We want to know at which share of Te replaced by Se the band gap of BaTe (rock salt) comes to 2.08 eV, allowing 0.01 eV either way. PBEsol calculations in SIESTA 5.4.2 will tell us. The available runs cover 0, 25, 50, 75 and 100 %, and no other settings.

Our first run is at 100 %. The result is 2.19 eV. Our first run sat at the end of the range of settings, and its value came out too high. Only settings on one side remain, so we try 75 % next, which gives 2.08 eV. The run at 75 % gives 2.08 eV and so meets the target. We needed two runs to get here.